From 13 crystals of space group Im-3, a crystal with a formation energy of -0.41 eV/atom, within 0.09 eV/atom, was sought. Each candidate was calculated individually with PBEsol in VASP. The table below gives the volume per atom for each candidate, as obtained in previous calculations.

```
candidate    volume per atom (Å³)
Al12W                       16.49
SrCu7O12                     9.56
Co12W                       11.15
TaAl12                      16.97
CeRu4Sb12                   23.27
YOs4P12                     15.32
CaFe4Sb12                   21.91
CaRu4Sb12                   23.46
Ti4Zn3SnO12                 10.40
SrMn7O12                     9.96
Zr4Zn3SnO12                 12.02
Hf4Hg3SnO12                 12.91
LaOs4P12                    15.47
```

Earlier results for crystals of space group Im-3 had shown a tendency for those with a larger volume per atom to have a higher formation energy as well, and the search made use of this.

Starting with Ti4Zn3SnO12, we obtained -2.41 eV/atom. The next candidate, CeRu4Sb12, was chosen for its larger volume per atom of 23.27 Å³, because the previous value was too low. It gave -0.35 eV/atom. This value agreed with the target of -0.41 eV/atom within the tolerance, and the crystal was taken as the one sought.